Biaxial strain in the (001) plane as a control parameter for the density of NbW3CN3 (Cm)

This protocol describes a search for the biaxial strain in the (001) plane at which the density of NbW3CN3 (Cm) equals 13.9 g/cm³ within 0.1 g/cm³. All runs use MACE-MPA-0 in MACE 0.3.16. For this question, only the settings -3, -1.5, 0, +1.5 and +3 % are open to us in the runs.

Run 1 is made at -1.5 %. Result: 14.4 g/cm³. Known from physics: stretching a crystal usually lowers its density. With the current value too high, the search moves to 0 % and obtains 14.2 g/cm³. The last step went the right way but not far enough. We go further, to +1.5 %, and obtain 13.9 g/cm³. With this, the target of 13.9 g/cm³ is met within the tolerance, and the search stops.